Adjusting the share of Si replaced by Be to obtain a chosen lattice parameter c for Si (Cmcm)

The aim is to find the share of Si replaced by Be at which the lattice parameter c of Si (Cmcm) reaches 12.651 Å, within 0.005 Å. Calculations with PBEsol in the unnamed code are used to answer this. Runs can be performed at 0, 1.67, 2.78 and 4.17 %, and at no settings in between.

At 2.78 %, the first calculation gives a value of 12.725 Å.

The result exceeds the target, and one run is not enough to tell which way to go. At 1.67 %, the second run yields 12.716 Å.

The direction was correct, but the step fell short. Continuing to 0 % gives 12.653 Å.

Since this falls within the tolerance, the search is finished.

For reference, the runs described so far are listed below in the order of calculation.

| share replaced (%) | c (Å) |
|---|---|
| 2.78 | 12.725 |
| 1.67 | 12.716 |
| 0 | 12.653 |